For NiCu (P4/mmm), which thickness of a film with (110) faces brings the density of states near the Fermi level to 1.758 states/eV per atom, within 0.009 states/eV per atom? We calculate it with PBEsol, using FLEUR MaX-R8.1. Any run has to use one of 3.5, 7, 10.5 and 14 Å. Settings in between are not available.

We start at 10.5 Å and get 1.644 states/eV per atom. That is too low. One run does not tell us which way to go, so we try 7 Å next and get 1.655 states/eV per atom.

Right direction, too short a step. At 3.5 Å, further on, we get 1.761 states/eV per atom. That is within the tolerance, so the search stops here.

The table below lists every run described above, in the order they were made.

| thickness (Å) | DOS within 0.2 eV of the Fermi level (states/eV per atom) |
|---|---|
| 10.5 | 1.644 |
| 7 | 1.655 |
| 3.5 | 1.761 |